At which biaxial strain in the (10-10) plane does the volume per atom of La2Al3Ga3Pd4 (P6/mmm) reach 18.34 Å³, within 0.03 Å³? Calculations with PBEsol in GPAW answer this. Runs can only be done at -1, 0, +1 and +2 %.

The first run, at -1 %, gives 17.93 Å³. The current result is too low, and stretching a crystal usually gives it more volume. The search therefore continues with +1 %, which gives 18.34 Å³. This result is close enough to the target, so no further run is needed.